We want to find the biaxial strain in the (0001) plane that brings the density of GaBAs2 (R3m) to 4.99 g/cm³, give or take 0.01 g/cm³, using revPBE in GPAW 26.7.0. Runs can be done at -2.25, -1.5, -0.75 and 0 %, but not at any setting in between or beyond.

At −1.5 %, the first result is 5.12 g/cm³. The current result is too high. Given that stretching a crystal usually lowers its density, the setting 0 % is the sensible next step, and it yields 4.99 g/cm³. With 4.99 g/cm³ at 0 %, the target of 4.99 g/cm³ is met after two runs.